The aim of this numerical experiment is to find, among 14 crystals that contain lithium, one whose mean nearest-neighbour distance is 2.09 Å within 0.05 Å. The mean nearest-neighbour distance is calculated with PBEsol in VASP, one candidate at a time.

To guide the search, we use the mean atomic mass, which is known for each candidate and is shown below.

| candidate | mean atomic mass (u) |
|---|---|
| LiAlS2 (R3m) | 25 |
| Li2VFeS4 (C2/m) | 31 |
| LiAuI2 (R3m) | 114 |
| Li2Si2O5 (Ccc2) | 17 |
| Li5AsO (F-43m) | 18 |
| Li3TaS4 (P-43m) | 41 |
| Sr2LiReO6 (I4/m) | 46 |
| NaLiO2 (Cmcm) | 15 |
| LiH2N (Fddd) | 6 |
| Cs4NaLiSb2Cl12 (I4/mmm) | 62 |
| KLiS2 (P6_3/mmc) | 28 |
| LiF (CsCl type) | 13 |
| Li2CdAg (F-43m) | 59 |
| LiLa2Ag3 (R-3m) | 101 |

Since earlier results for crystals that contain lithium show a larger mean nearest-neighbour distance mostly accompanying a higher mean atomic mass, this relation serves as a guide in the search. The first candidate is Li2CdAg, for which the mean nearest-neighbour distance comes out as 2.80 Å. Since the result lies above the target, we turn to a crystal with a lower mean atomic mass, namely LiH2N at 6 u. It gives 1.29 Å. By a straight line through the last two results, the target lies near a mean atomic mass of 34 u. Li2VFeS4 comes closest among the rest (31 u) and gives 2.35 Å. The straight line through the last two results hits the target near 25 u in mean atomic mass. Of the crystals left, LiAlS2 is nearest, with 25 u. It comes out at 2.23 Å. To bring the value down toward the target, a crystal with a lower mean atomic mass is chosen next: Li2Si2O5, at 17 u, which gives 1.69 Å. Since the result lies below the target, we turn to a crystal with a higher mean atomic mass, namely Li5AsO at 18 u. It gives 2.07 Å. This crystal thus meets the target within the tolerance, which concludes the search after six runs.